## Finding the thickness of a hydrogen-capped film with (11-20) faces at which SiGe3 (P3m1) reaches a set minimum direct gap

I search for the thickness of a hydrogen-capped film with (11-20) faces that gives SiGe3 (P3m1) a minimum direct gap of 1.235 eV (tolerance 0.060 eV), calculating with PBE in GPAW. Runs are possible at 6, 8, 10 and 12 Å only, so I have to work with those points.

Run 1, at 12 Å, gives 0.987 eV.

With the first run at an end of the range and its value too low, only settings on one side remain. I tried 10 Å and got 1.252 eV. This is close enough to 1.235 eV, and the search ends.